Let's find which of 12 crystals of space group C222 that contain phosphorus reaches a band gap of 1.811 eV, within 0.070 eV. The band gap of each candidate comes from r2SCAN in VASP, one at a time. Each candidate's volume per atom is already known from earlier calculations, and the table shows them.

```
candidate     volume per atom (Å³)
AlGa2In2P5                  22.390
Ga6SbAsP4                   21.927
Ga6AsP5                     20.611
Al2B4P5N                    13.012
Sc4Cu2AsPSe4                25.203
AlIn4BBi4P2                 29.749
Al5InP6                     21.248
In6SbAsP4                   27.627
Ga4Cu2AsPSe4                21.723
In6AsP5                     26.174
In4Cu2AsPSe4                25.438
Al4Cu2AsPSe4                21.602
```

The choice is guided by earlier results for crystals of space group C222 that contain phosphorus, in which a larger volume per atom mostly came with a smaller band gap. Let's begin with AlIn4BBi4P2. Its band gap is 0.000 eV. The result is below the target, so we pick a crystal with a smaller volume per atom, namely Ga6AsP5 at 20.611 Å³, and get 1.777 eV. So this crystal is the match, and the search ends after two runs.